## Tuning the band gap of ScGa2In3N6 (C2/m) by strain along [001] under uniaxial stress

For ScGa2In3N6 (C2/m), the strain along [001] under uniaxial stress is sought that gives a band gap of 1.40 eV to within 0.01 eV. Each setting is evaluated with r2SCAN in VASP. Calculations are available only at 0, +1, +2 and +3 %, so the question can be answered only for these settings.

The search begins at +3 %, where the result is 1.31 eV. Because the opening run at the extreme end of the range already produced a value below the target, the search could move in one direction only. At +2 % the result was 1.38 eV. Although the last step went the right way, it fell short, so the next run is made further on at +1 %. It yields 1.44 eV. The target 1.40 eV falls between the results for +1 % and +2 %, which are adjacent settings. Both miss the tolerance. Closest: +2 %, at 1.38 eV. A straight line between the two results crosses the target near +1.7 %.